# Finding a crystal with a set band gap among crystals that contain aluminium

There are 13 candidates, all crystals that contain aluminium. The goal is a band gap of 1.06 eV, with a tolerance of 0.08 eV. Calculations use B3LYP in PySCF, one crystal at a time. These calculations start from structures relaxed with PBE. The table below gives the known mean atomic mass of each candidate.

| candidate | structure | mean atomic mass (u) |
|---|---|---|
| Al2In2Sb2AsP | Pmm2 | 79.1 |
| GaAlP2 | P-4m2 | 39.7 |
| AlGa2AsP2 | P3m1 | 50.5 |
| Al3AsP2 | P3m1 | 36.3 |
| AlGaIn2As4 | Pm | 78.3 |
| AlIn3AsP3 | R3m | 67.4 |
| AlB2AsP2 | P3m1 | 30.9 |
| AlInSbP | Pmm2 | 73.6 |
| Al4SbAs3 | Amm2 | 56.8 |
| Al4As3P | P-43m | 45.5 |
| AlGa2InSb4 | P-4m2 | 96.0 |
| Al3SbAs2 | Imm2 | 58.8 |
| Al3As2P | Imm2 | 43.6 |

The choice is guided by earlier results for crystals that contain aluminium. There, a higher mean atomic mass usually means a smaller band gap. First up: AlGa2InSb4, with a calculated band gap of 0.00 eV. That is too low. The next candidate has a lower mean atomic mass: AlInSbP, at 73.6 u. It gives 1.19 eV. Fitting a straight line to the last two points gives a mean atomic mass of about 76.0 u. AlGaIn2As4, at 78.3 u, is the nearest match left. It yields 0.90 eV. The search is complete, with three runs made in total. It did not find the wanted crystal. Its mean atomic mass should be between 73.6 u and 78.3 u, judging by the results and the search rule. The untried candidates all lie outside that range. AlInSbP's result of 1.19 eV was the closest.